# Net spin moment per atom of FeNi (WC type) as a function of thickness of a film with (11-20) faces

The target is a net spin moment per atom of 1.807 μB for FeNi (WC type), within 0.005 μB. To find the thickness of a film with (11-20) faces that gives it, runs with r2SCAN+rVV10 in VASP were made. The crystal structures were relaxed with PBEsol before these calculations. At present, runs can be set up at 4.9, 6.2, 7.4 and 8.6 Å only.

With the first setting, 6.2 Å, the value is 1.866 μB. One run leaves the direction open, and the value is too high. The second run, at 4.9 Å, gives 1.901 μB. Turning the other way, to 8.6 Å, yields 1.806 μB. Since the result falls within the tolerance of the target, the search ends.